Finding the strain along [100] under uniaxial stress that gives Fe7Ni (C2/m) a chosen density

The density of Fe7Ni (C2/m) is to be brought to 8.05 g/cm³, within 0.01 g/cm³, by choosing the strain along [100] under uniaxial stress. PET-OMat-S calculations in UPET 0.3.1 are used. Calculations are available only at -0.8, 0, +0.8 and +1.6 %.

The first run, at 0 %, gives 8.13 g/cm³. The result so far was too high. Since stretching a crystal usually lowers its density, the next run used +0.8 %. It gave 8.09 g/cm³.

A straight line through the last two runs reaches the target at about +1.60 %. The nearest available setting is +1.6 %. It gives 8.05 g/cm³. This is within the tolerance, and the search ended.